Among 16 crystals of space group I4/mmm that contain silicon, I'm looking for one whose elastic constant C13 comes to 50.9 GPa, within 4.0 GPa. Method: PBEsol in Quantum ESPRESSO 7.5, one candidate per run. The table lists the mean nearest-neighbour distance of each candidate, known from previous calculations.

<table>
<tr><th>candidate</th><th>mean nearest-neighbour distance (Å)</th></tr>
<tr><td>BaZn2Si2</td><td>2.67</td></tr>
<tr><td>ZrFe2Si2</td><td>2.36</td></tr>
<tr><td>LaIr2Si2</td><td>2.56</td></tr>
<tr><td>MoSi2</td><td>2.59</td></tr>
<tr><td>LaNi2Si2</td><td>2.49</td></tr>
<tr><td>HfNi2Si2</td><td>2.37</td></tr>
<tr><td>SrAg2Si2</td><td>2.63</td></tr>
<tr><td>TaSi2</td><td>2.67</td></tr>
<tr><td>ZrPd2Si2</td><td>2.47</td></tr>
<tr><td>SrCd2Si2</td><td>2.71</td></tr>
<tr><td>YCo2Si2</td><td>2.39</td></tr>
<tr><td>SrCu2Si2</td><td>2.56</td></tr>
<tr><td>BaMg2Si2</td><td>2.78</td></tr>
<tr><td>LaCo2Si2</td><td>2.44</td></tr>
<tr><td>LaRh2Si2</td><td>2.55</td></tr>
<tr><td>LaRu2Si2</td><td>2.54</td></tr>
</table>

Past results on crystals of space group I4/mmm that contain silicon point one way. A larger mean nearest-neighbour distance usually comes with a lower elastic constant C13, and that helps decide what to try. Starting with LaNi2Si2, the calculated elastic constant C13 is 98.6 GPa. That's too high, so next is a crystal with a larger mean nearest-neighbour distance: BaZn2Si2, at 2.67 Å. It gives 47.5 GPa. So BaZn2Si2 it is, with 47.5 GPa, close enough to 50.9 GPa. That took two runs.